**Locating a specified net spin moment per atom among crystals of space group Pnma**

The search covers 8 crystals of space group Pnma and stops at one whose net spin moment per atom is 0.56 μB, within 0.02 μB. Calculations use PBE in VASP 6.6.1, one candidate per run. Earlier calculations give the mean nearest-neighbour distance of each candidate, listed below.

```
candidate  mean nearest-neighbour distance (Å)
YCrO3                                     2.05
MnB                                       1.98
ScNiP                                     2.44
LiFePO4                                   1.70
FeP                                       2.23
LaVO3                                     2.09
Co2Si                                     2.30
TiNiGe                                    2.46
```

In crystals of space group Pnma, the net spin moment per atom is mostly smaller when the mean nearest-neighbour distance is larger, as earlier results show. The search uses this trend to pick candidates.

First calculated is FeP. Its net spin moment per atom comes out as 0.00 μB.

Too low. The next candidate, LiFePO4, has a smaller mean nearest-neighbour distance of 1.70 Å and gives 0.57 μB.

With this value inside the tolerance, the crystal is the one sought, and the workflow finishes after two runs.